One at a time, 10 crystals that contain boron are calculated with vdW-DF-cx in SIESTA 5.4.2 until one gives a maximum zone-centre phonon frequency without LO shift of 902.0 cm⁻¹ within 30.0 cm⁻¹. Each candidate's mean atomic mass, available beforehand, is tabulated below.

```
candidate        mean atomic mass (u)
InB3Sb4 (P-43m)                    79
BP (wurtzite)                      21
BN (Fmm2)                          12
GaBSbN (P-6m2)                     54
CuBSe2 (I-42d)                     58
InBSbN (P-6m2)                     65
HfB (rock salt)                    95
BN (R3m)                           12
BN (P-6m2)                         12
BN (P6_3/mmc)                      12
```

Earlier results for crystals that contain boron indicate that those with a higher mean atomic mass mostly have a lower maximum zone-centre phonon frequency without LO shift, which is used to guide the search.

First in line is BN (Fmm2), with a maximum zone-centre phonon frequency without LO shift of 1388.2 cm⁻¹.

Since the value is too high, GaBSbN is tried next, having a higher mean atomic mass of 54 u. It yields 892.7 cm⁻¹.

Matching the target of 902.0 cm⁻¹, this crystal is the one sought, found after two runs.